Finding the pressure that gives InGaZnO4 (R3m) a chosen minimum direct gap

Here is our question. At which pressure does the minimum direct gap of InGaZnO4 (R3m) reach 1.443 eV, within 0.009 eV? We answer it with MS-B86bl calculations in VASP. All structures had been relaxed in advance. That relaxation used r2SCAN, a different method. Keep in mind that only a few settings are available. They are 0, 2.5, 5 and 10 GPa.

The first run is at 2.5 GPa. It gives 1.495 eV.

We are too high. A single run cannot show the right direction. The second run, at 5 GPa, gives 1.539 eV.

From the last two runs, a linear estimate gives about -0.5 GPa. The nearest available setting is 0 GPa. It yields 1.446 eV.

That is what we wanted. The target of 1.443 eV is reached within the tolerance, and the search ends after three runs.